Finding the thickness of a film with (010) faces that gives AlGa2N3 (Imm2) a target electron affinity

Calculations with PBE, done in VASP, are used to find the thickness of a film with (010) faces at which the electron affinity of AlGa2N3 (Imm2) comes to 4.12 eV, within a tolerance of 0.01 eV. For reference, the available settings are 4.8, 9.5, 14.3 and 19.1 Å, and no others.

We begin at 9.5 Å, which gives 3.90 eV. With the value too low and only one point so far, we add a run at 4.8 Å, which gives 4.12 eV. That is close enough to the target of 4.12 eV, and the search stops here.